This entry documents a search among 13 crystals of four elements for an effective hole mass of 2.013 mₑ (tolerance 0.070 mₑ), evaluating candidates individually with AM05 in SIESTA.

Earlier calculations give the following values of band gap for the candidates.

```
candidate   structure  band gap (eV)
AlCd2CuTe4      I-42m          0.912
Sc2TaNbO8        Immm          2.116
La2ScAlO6       P-6m2          3.288
RbMg4As2P      P4/mmm          1.311
Mg4ZnSnO6       P-3m1          0.675
Li2TaNbO6          R3          3.380
SiGeSn2O8        Cmm2          0.875
YScAl2O6          R32          4.062
BaSr2Ti3O9      P-3m1          1.769
ZnCd3Te3Se        R3m          0.532
Mg3Hg3SeS5         Cm          0.837
ZnCd3Te3Se       Amm2          0.750
BaSr2Hf3O9     P4/mmm          3.563
```

Earlier results for crystals of four elements show that those with a larger band gap mostly have a larger effective hole mass. This guides the choice of the next candidate.

BaSr2Ti3O9 is taken first. Its effective hole mass comes out as 1.109 mₑ. Since the result is below target, Li2TaNbO6 is chosen for its larger band gap of 3.380 eV. It gives 2.005 mₑ. The result is close enough to 2.013 mₑ, so this is the crystal that was looked for. The search took two runs.